Search over strain along [1-100] under uniaxial stress for FeCo9 (P-6m2): the density should come to 8.911 g/cm³ within 0.010 g/cm³. Calculations: SevenNet-0, SevenNet. Runs are limited to 0, +1.5, +3 and +4.5 %.

Initial setting 0 % gives 8.972 g/cm³. So far the result is too high. Because stretching a crystal usually lowers its density, the search moves to +3 %. The result there is 8.840 g/cm³.

On a straight line through the last two runs, the target falls at about +1.4 %. The run at +1.5 %, closest to that, gives 8.906 g/cm³. That lies close enough to the target of 8.911 g/cm³, and the search stops here after three runs.

Each run from the text above is listed below in the sequence in which it was done.

```
strain (%)	density (g/cm³)
0	8.972
3	8.840
1.5	8.906
```